Matching a mean nearest-neighbour distance within crystals of space group I-42m that contain oxygen

The goal is to find, among 14 crystals of space group I-42m that contain oxygen, one with a mean nearest-neighbour distance of 2.190 Å ± 0.010 Å. Each candidate is calculated with r2SCAN in the unnamed code. For all candidates, the mean atomic mass is known in advance:

\begin{tabular}{lr}
\hline
candidate & mean atomic mass (u) \\
\hline
LaYGa2O6 & 46.3 \\
LaAl2BiO6 & 49.8 \\
LaScAl2O6 & 33.4 \\
VAg3O4 & 54.8 \\
KScHf2O6 & 53.7 \\
Hf3SnO8 & 65.2 \\
Zr2HfTiO8 & 44.7 \\
K3TaO8 & 35.5 \\
In4CN2O & 64.4 \\
Hf3TiO8 & 59.3 \\
SrCaHf2O6 & 58.1 \\
SrHf2PbO6 & 74.8 \\
Cs3NbO8 & 51.6 \\
Ta3NbGa4O16 & 48.8 \\
\hline
\end{tabular}

Earlier results for crystals of space group I-42m that contain oxygen show that those with a higher mean atomic mass mostly have a larger mean nearest-neighbour distance. This guides the choice of the next candidate. For K3TaO8, the first candidate, the calculated mean nearest-neighbour distance is 1.838 Å. Below the target, so the search turns to a higher mean atomic mass. Hf3SnO8, at 65.2 u, yields 2.029 Å. That is too low, so a crystal with a higher mean atomic mass comes next: SrHf2PbO6, with a mean atomic mass of 74.8 u. It gives 2.190 Å. This crystal meets the target of 2.190 Å within tolerance, so the search stops.